# Reaching a target median optical transition energy in WSi2 (P6_222) by varying the strain along [0001] under uniaxial stress

Which strain along [0001] under uniaxial stress gives WSi2 (P6_222) a median optical transition energy of 3.50 eV, within 0.01 eV? We find out by calculation with SCAN in VASP. Runs are available only at -1, 0, +1 and +2 %.

We begin at +2 %. The result is 3.61 eV. The search starts at the edge of the range of settings. That first value is already too high. So every remaining candidate lies on one side. Next comes +1 %. The result is 3.57 eV. The last two runs define a straight line. That line hits the target at roughly −0.7 %. The run at −1 %, the nearest setting, gives 3.44 eV. By a linear estimate, the target lies at about −0.1 %. The nearest setting available is 0 %, which yields 3.50 eV. The target was 3.50 eV. This result lies within the tolerance, so we stop after four runs.

Below, each run appears once, in the order in which it was made.

| strain (%) | median optical transition energy (eV) |
|---|---|
| 2 | 3.61 |
| 1 | 3.57 |
| −1 | 3.44 |
| 0 | 3.50 |